Which of 13 crystals of space group P31m that contain oxygen reaches a band gap of 0.644 eV, within 0.100 eV? To answer this, I computed the band gap of one candidate at a time with PBE in VASP 6.6.1.

Table 1 lists the mean nearest-neighbour distance of each candidate, taken from earlier calculations.

| candidate | mean nearest-neighbour distance (Å) |
|---|---|
| Na2SeO | 2.11 |
| Li4CS6O | 2.05 |
| Zn5CdO6 | 2.02 |
| Li4Se6CO | 2.19 |
| Mg5ZnO6 | 1.99 |
| Zn5BeO6 | 1.86 |
| K3As5O9 | 1.93 |
| Rb3As5O9 | 1.96 |
| Lu2YBi3O9 | 2.30 |
| CaZn5O6 | 2.02 |
| Tl3As5O9 | 1.92 |
| Cs3As5O9 | 2.00 |
| Zn5CuO6 | 2.00 |

The choice of candidates was guided by earlier results for crystals of space group P31m that contain oxygen, in which a larger mean nearest-neighbour distance was mostly accompanied by a smaller band gap. My first calculation was for Mg5ZnO6, giving 2.926 eV. The value exceeds the target. I therefore chose a candidate with a larger mean nearest-neighbour distance, namely Na2SeO (2.11 Å), and obtained 0.585 eV. This crystal is therefore the one I was looking for.